At which strain along [11-20] under uniaxial stress does the transverse strain of PtSn2Se6 (P-3m1) reach -0.55 %, within 0.10 %? This is answered with PBE+D3(BJ) calculations in GPAW 26.7.0. The available settings are limited to -2.4, -1.2, +1.2 and +2.4 %.

Starting at +2.4 %, the calculation gives -1.05 %. The result so far is too low, and a crystal that is stretched in one direction usually shrinks across it. This points to -1.2 %, which gives 0.45 %. From a straight line through the two latest results, the target is expected near +1.2 %. At +1.2 %, the nearest setting available, the result is -0.51 %. The run at +1.2 % meets the target of -0.55 % with -0.51 %, after three runs.